For Mo2SeS3 (single layer), the aim is a band gap of 1.740 eV, within 0.005 eV, and the quantity to be varied is the strain along a shortest lattice vector under uniaxial stress. The calculations were carried out at the PBEsol level in SIESTA 5.4.2. Calculations are, however, available only at -1.5, -0.75, 0, +0.75 and +1.5 %, so the answer must be drawn from these settings alone.

At +0.75 %, the calculation yields 1.684 eV. The result lies below the target, but one run cannot indicate the direction to move. A second run at +1.5 % gives 1.628 eV. Drawing a straight line through the two most recent results, one expects the target at roughly 0.00 %. At 0 %, the nearest available setting, the value is 1.708 eV.

A straight line through the last two runs reaches the target at about −0.60 %. The nearest available setting is −0.75 %, which gives 1.727 eV. On a linear estimate, the target should be met at approximately −1.26 %. The closest setting on offer is −1.5 %, and there the result is 1.739 eV. The target of 1.740 eV is thereby met to within the tolerance, and the search stops here.